To find the pressure giving SmO (rock salt) a maximum zone-centre phonon frequency without LO shift of 317.12 cm⁻¹ (tolerance 2.00 cm⁻¹), a series of SevenNet-l3i5 calculations was carried out in SevenNet 0.13.0. Runs can be carried out at 0, 3, 6 and 12 GPa, and nowhere in between.

A first run at 0 GPa yields 278.49 cm⁻¹.
A value below the target from the first run, taken at an end of the range, leaves only one direction open. Next in that direction is 3 GPa, with a result of 290.80 cm⁻¹.
A straight line through the last two runs reaches the target at about 9.4 GPa. The nearest available setting is 12 GPa, which gives 316.12 cm⁻¹.
As this is within the tolerance around the target, the search ends.